The minimum direct gap of 12 crystals of space group R32 is calculated one by one with PBEsol (VASP) until one reaches 1.4 eV within 0.1 eV. From earlier calculations, formation energy is already available for each candidate:

```
candidate,formation energy (eV/atom)
Li3GaO3,-1.69
KP2HO6,-1.14
GaIn3O6,-1.72
SrHfAl2O6,-3.14
LaScAl2O6,-3.33
InFeO3,-1.35
BaTiAl2O6,-2.79
LaAl2InO6,-2.85
LaSc2SbO6,-2.95
NaP2HO6,-1.40
RbLiNb2O6,-2.53
BaY2HfO6,-3.24
```

Among crystals of space group R32, those with a higher formation energy have mostly had a smaller minimum direct gap in earlier results, so the search uses formation energy as a guide.

Start with InFeO3: 0.9 eV. This is too low, so the next candidate has a lower formation energy: GaIn3O6, with −1.72 eV/atom. It gives 1.4 eV. Accepted as the crystal looked for. Total: two runs.